Our task is to find the pressure that brings the volume per atom of PHF2 (P2_12_12_1) to 11.69 Å³, within 0.10 Å³. Each trial is a calculation with PET-OMat-S+D3(BJ), run in UPET 0.3.1. The available settings are limited to 0, 1.5, 3 and 6 GPa. Other settings cannot be computed.

The first run, at 0 GPa, gives 12.87 Å³. Here the result is too high. Since pressure lowers the volume per atom, we can tell where to look rather than guess. The next run uses 1.5 GPa, and it yields 11.63 Å³. That value is near enough to the target, so we stop after two runs.